This section identifies which of 12 crystals that contain barium has a mean nearest-neighbour distance of 2.149 Å, within 0.040 Å. We calculated candidates one by one with rSCAN in GPAW. The mean atomic mass of each candidate is known and given in the table.

```json
[
  {"candidate": "BaPbO3 (cubic perovskite)", "mean atomic mass (u)": 78.51},
  {"candidate": "Ba2ZrHfO6 (P4/mmm)", "mean atomic mass (u)": 64.04},
  {"candidate": "BaC2 (I4/mmm)", "mean atomic mass (u)": 53.78},
  {"candidate": "BaTe (rock salt)", "mean atomic mass (u)": 132.47},
  {"candidate": "BaCl2 (fluorite)", "mean atomic mass (u)": 69.41},
  {"candidate": "Ba4Zr2HfTiO12 (I4mm)", "mean atomic mass (u)": 57.51},
  {"candidate": "BaO (rock salt)", "mean atomic mass (u)": 76.66},
  {"candidate": "Ba2ZrTiO6 (P4mm)", "mean atomic mass (u)": 50.97},
  {"candidate": "Ba2ScTaO6 (Fm-3m)", "mean atomic mass (u)": 59.66},
  {"candidate": "BaSnO3 (cubic perovskite)", "mean atomic mass (u)": 60.81},
  {"candidate": "BaZrO3 (cubic perovskite)", "mean atomic mass (u)": 55.31},
  {"candidate": "Ba2MgTeO6 (Fm-3m)", "mean atomic mass (u)": 52.26}
]
```

Among crystals that contain barium, a higher mean atomic mass mostly goes with a larger mean nearest-neighbour distance, according to earlier results. This trend guided the search.

The first candidate is BaZrO3. Its mean nearest-neighbour distance is 2.272 Å. To lower the result, we chose Ba2ZrTiO6, whose mean atomic mass is lower (50.97 u). This gives 2.144 Å. It is therefore the crystal we were looking for. The search took two runs.